Among 11 crystals that contain lithium, the aim is to find one with a maximum zone-centre phonon frequency without LO shift of 377.91 cm⁻¹, within 10.00 cm⁻¹. The maximum zone-centre phonon frequency without LO shift is calculated with PBEsol in SIESTA, one candidate at a time.

Earlier calculations give the mean nearest-neighbour distance of each candidate. The values are listed below.

```
candidate  structure  mean nearest-neighbour distance (Å)
LiBiSe3         R-3c                                2.552
LiAlO2          R-3m                                1.972
LiGaO2          R-3m                                2.049
LiPb         WC type                                3.044
Li6BiP         P-6m2                                2.562
Li2AuSn        F-43m                                2.799
Li3Ge          Fm-3m                                2.685
LiLaPbP2        Pmmm                                2.695
LiF        rock salt                                2.014
LiVO2           R-3m                                2.011
LiGa2Pd      Heusler                                2.649
```

In crystals that contain lithium, the maximum zone-centre phonon frequency without LO shift and the mean nearest-neighbour distance have mostly varied in opposite directions in earlier results. The search relies on this tendency when choosing candidates.

For the first candidate, LiBiSe3, the maximum zone-centre phonon frequency without LO shift is 391.96 cm⁻¹. This result is too high. A crystal with a larger mean nearest-neighbour distance is taken next. This is Li6BiP, with a mean nearest-neighbour distance of 2.562 Å, and it gives 491.93 cm⁻¹. With Li6BiP, the value moved away from the target instead of toward it. The mean nearest-neighbour distance does not account for everything. The search is continued. Since the result is too high, a candidate with a larger mean nearest-neighbour distance is chosen. Li2AuSn has a mean nearest-neighbour distance of 2.799 Å and gives 361.51 cm⁻¹. A linear estimate from the last two results places the target near a mean nearest-neighbour distance of 2.769 Å. The closest remaining candidate is LiLaPbP2, at 2.695 Å. Its result is 373.75 cm⁻¹. The candidate LiLaPbP2 gives 373.75 cm⁻¹ and so meets the target of 377.91 cm⁻¹. In all, four runs were made.